For CaH2CClO3 (C2/m), the biaxial strain in the (001) plane was sought at which the minimum direct gap equalled 4.308 eV to within 0.008 eV. The runs used LAK in VASP. These calculations started from structures that had already been relaxed with r2SCAN. Runs were possible only at the following settings: -2, -1, 0, +1 and +2 %.

At 0 %, the first run gave 4.279 eV. As the value fell short of the target and one run could not show the direction, a second run was made at -2 %. It returned 4.167 eV. The step had moved the value the wrong way. A run on the other side, at +1 %, gave 4.312 eV. With the result within the tolerance around the target of 4.308 eV, the search was complete after three runs. Between the runs made, the value of exactly 4.308 eV corresponded to about +0.88 %.